There are 15 crystals that contain magnesium to choose from. We want an elastic constant C44 of 59.3 GPa, with a tolerance of 3.0 GPa. VASP computes one candidate at a time with PBEsol.

From earlier calculations we have the following volumes per atom.

| candidate | volume per atom (Å³) |
|---|---|
| MgZr2N3Cl (P4/mmm) | 13.5 |
| CaMg2Sb2 (P-3m1) | 27.9 |
| Mg3H3N (Pm-3m) | 10.5 |
| Mg4Ta2S9 (P-3c1) | 19.7 |
| MgIn4CdO8 (F-43m) | 13.4 |
| BaMg4 (I4/mmm) | 31.0 |
| Mg2GeO4 (I-42d) | 12.1 |
| CaMgFeH6 (F-43m) | 8.1 |
| Mg2HfTiO6 (P4/mmm) | 12.1 |
| Mg2HgSeS2 (P3m1) | 24.7 |
| SrMgTi2O6 (Fm-3m) | 11.4 |
| MgAl4HgO8 (F-43m) | 10.2 |
| Mg2GeO4 (P-3m1) | 11.0 |
| MgTiNi2Bi2 (R3m) | 18.7 |
| MgO (rock salt) | 9.3 |

For crystals that contain magnesium, volumes per atom and elastic constants C44 mostly move in opposite directions in earlier results. So a larger volume per atom points to a lower elastic constant C44. The choice follows this rule. Mg2GeO4 (P-3m1) is calculated first. Its elastic constant C44 is 63.8 GPa. The value is too high. We choose Mg2GeO4 (I-42d), whose volume per atom is larger, at 12.1 Å³. It returns 59.9 GPa. This matches the target of 59.3 GPa. The crystal sought is found after two runs.